Target: a band gap of 3.782 eV, within 0.100 eV, among 12 crystals that contain indium. Candidates are calculated sequentially with TM in VASP.

The candidates and their formation energy, as found in earlier calculations, are as follows.

| candidate | formation energy (eV/atom) |
|---|---|
| In3SbP2 (I-4m2) | -0.08 |
| MgInSb (half-Heusler) | 0.15 |
| YSc2InN4 (Cmmm) | -1.38 |
| MgZrInIr (F-43m) | -0.51 |
| Sc2AlInN4 (Cmmm) | -1.20 |
| V2In (I4/mmm) | -0.02 |
| InAuS2 (I-42d) | -0.22 |
| InAgS2 (I-42d) | -0.40 |
| InNiSb (half-Heusler) | -0.20 |
| In3P2N (I-4m2) | 0.00 |
| TaInO4 (P2/c) | -2.45 |
| TaNbIn2O8 (P2) | -2.41 |

The choice of candidate is guided by earlier results for crystals that contain indium: in these, the formation energy and band gap mostly move in opposite directions, so a higher formation energy points to a smaller band gap. The first candidate is Sc2AlInN4, with a calculated band gap of 0.997 eV. As the value falls short of the target, a crystal with a lower formation energy is chosen next. This is TaInO4, at -2.45 eV/atom, and the result is 3.765 eV. That matches the target within the tolerance, and the search stops.